Setting the band gap of Al2In3BN6 (P31m) through the strain along [0001] under uniaxial stress

At what strain along [0001] under uniaxial stress does the band gap of Al2In3BN6 (P31m) come to 2.432 eV, within 0.008 eV? The runs below, done with PBE0@PBE in GPAW, answer this. These values were computed on structures that had already been relaxed with PBE. Keep in mind that we can run it at -0.5, 0, +0.5 and +1 %, and at no other setting.

The first run, at +1 %, gave 2.378 eV.

Next comes 0 %, with a result of 2.484 eV. The reason for this choice is that the first run, at an end of the available settings, gave a value that was too low, which leaves only one side open.

A linear estimate from the last two runs gives about +0.49 %. The next run was therefore at +0.5 %, the nearest available setting, with a result of 2.433 eV.

That meets the target within the tolerance, so there was no need to go further. In all, the search used three runs.